Screening crystals that contain arsenic for a specified band gap

Find, among 13 crystals that contain arsenic, one with a band gap of 4.4 eV within 0.1 eV. Each candidate is calculated in turn with HSE06 in VASP.

Start from mean nearest-neighbour distance, known for each candidate from earlier calculations.

```
candidate	mean nearest-neighbour distance (Å)
Be2SiGeAsP3 (P1)	2.20
Ga2CdGeAs4 (I-42m)	2.47
Al2InAs3 (I-4m2)	2.49
MgGeAsP (I2_12_12_1)	2.41
BAs (zinc blende)	2.07
SrCa2AsN (P4/mmm)	2.61
Sc2AlGa4InAs8 (Pm)	2.49
Al4GaAs3P2 (Imm2)	2.41
Al2SbAs (P-6m2)	2.69
Al4GaAs3P2 (I-4m2)	2.41
NaAsSe2 (R3m)	2.78
GaAsO3 (R3m)	1.82
Al6SbAs4P (P3m1)	2.46
```

For crystals that contain arsenic, earlier results show that those with a larger mean nearest-neighbour distance mostly have a smaller band gap, so the choice follows mean nearest-neighbour distance.

The first candidate is Al4GaAs3P2 (Imm2), with a band gap of 2.1 eV. The result is below the target, so we move to a smaller mean nearest-neighbour distance and take GaAsO3, at 1.82 Å. Result: 4.3 eV. Its value matches 4.4 eV within the tolerance, so this is the crystal looked for.